The aim was to find which of 12 crystals that contain palladium has a transverse speed of sound of 1.39 km/s, within 0.06 km/s. Candidates were calculated one after another using PET-OMat-S in UPET. For all candidates, the mean atomic mass is known in advance, as listed below.

```
candidate,structure,mean atomic mass (u)
Ni3PdSi2Ge2,Pm,60.49
PdPt3Si4,Cc,100.50
ZnPd4Pb,P-6m2,116.38
Ni2PdIrSi4,Pm,66.05
Ni3Pd2PtRu2,Pmm2,98.27
Co3Pd3Pt2,P4mm,110.78
MnCo2Ni4Pd,P-4m2,64.25
Sc2Pd3Ru3C2,P-4m2,73.64
AgAuPdSn,Pm,132.49
MnCo2Pd,P4mm,69.81
Co2NiPd2Si10,Immm,44.68
Sc2Pd2Pb,P4/mbm,101.99
```

Earlier results for crystals that contain palladium show that those with a higher mean atomic mass mostly have a lower transverse speed of sound. This trend guides the choice of candidates.

1. Co3Pd3Pt2 was calculated first and gave a transverse speed of sound of 2.39 km/s.
2. To lower the result, the next candidate needed a higher mean atomic mass. AgAuPdSn, with 132.49 u, gave 1.27 km/s.
3. With the result below the target, we turned to ZnPd4Pb, whose mean atomic mass of 116.38 u is lower. It yielded 1.36 km/s.

It is therefore the crystal that was looked for. The search required three runs.